At which biaxial strain in the (100) plane does the mean nearest-neighbour distance of Si3GeSnC3 (Cm) come to 1.980 Å, within 0.001 Å? We answered this with r2SCAN calculations in VASP 6.6.1. Only -0.5, 0, +0.5 and +1 % are available as settings for the runs.

At 0 %, the result is 1.983 Å.

The current result is too high. Because stretching a crystal usually moves its atoms apart, the search moved to -0.5 %, which gave 1.980 Å.

The result is close enough to 1.980 Å, so no further runs were needed.